The aim here is to find the biaxial strain in the (0001) plane at which GaGe2SbTe5 (P3m1) attains a density of 6.256 g/cm³, to within 0.009 g/cm³. The answer comes from calculations with rev-vdW-DF2, run in VASP 6.6.1. Within this study, a crystal can be computed at -1.6, -0.8, 0, +0.8 and +1.6 % only.

Starting at 0 % gives a value of 6.334 g/cm³. It is well established that stretching a crystal usually lowers its density. As the current result was too high, the setting +0.8 % was the sensible next choice, and it returned 6.293 g/cm³.

A linear estimate from the two most recent results points to roughly +1.52 %. The closest setting that can be used is +1.6 %, and it yields 6.255 g/cm³. The result falls within the tolerance, which concludes the search.